Using VASP with r2SCAN, a series of runs is made to locate the pressure at which the volume per atom of TlBi (CsCl type) matches 30.2 Å³ to within 0.1 Å³. It should be borne in mind that the workflow permits runs at 0, 0.5, 1 and 1.5 GPa alone.

Starting at 0.5 GPa yields 30.6 Å³. It is known that pressure lowers the volume per atom. With the present value too high, the search therefore moves to 1.5 GPa, which returns 29.9 Å³.

Fitting a straight line to the last two results puts the target at roughly 1.07 GPa. The closest setting that can be used is 1 GPa, and it gives 30.2 Å³. This is within tolerance of the target, so the search ends here.

A summary of the runs, in the order in which they were undertaken, is given in the following table.

```
pressure (GPa)  volume per atom (Å³)
0.5                             30.6
1.5                             29.9
1                               30.2
```